Runs with rigid-ion Morse in LAMMPS search for the share of Sn replaced by Ti that brings the lattice parameter a of SnO2 (Pa-3) to 4.922 Å, within 0.009 Å. Runs are possible only at 0, 25, 50, 75 and 100 %.

Starting at 50 % yields 5.014 Å.

That is too high. One run cannot show which way to go, so a second one follows at 75 %. It gives 4.969 Å.

The change helped but did not suffice. At 100 %, further along, the value is 4.920 Å.

This lies within the tolerance. Done in three runs.

Between the runs, exactly 4.922 Å would fall near 99.0 %.